The aim is to determine the biaxial strain in the (100) plane for which CsPbBr2Cl (P4/mmm) attains a minimum direct gap of 2.98 eV, within a tolerance of 0.01 eV. The calculations are carried out in PySCF 2.15.1 with PBEsol0. The calculations start from structures that had already been relaxed at the r2SCAN level. Calculations are available only at the following settings: -1.6, -0.8, 0, +0.8 and +1.6 %.

The search begins at +0.8 %, where the result is 3.22 eV. The result lies above the target. To establish the direction of the trend, a second run is performed at +1.6 %, with the result 3.24 eV. The change went the wrong way. The setting is therefore moved to the other side, to 0 %, where the result is 3.20 eV. The change went the right way but fell short of the target. The setting is therefore moved further, to -0.8 %, where the result is 3.10 eV. The straight line defined by the last two runs meets the target at approximately -1.76 %. The next run is therefore made at -1.6 %, the nearest available setting, giving 2.98 eV. The deviation from the target is within the tolerance, and the search stops here.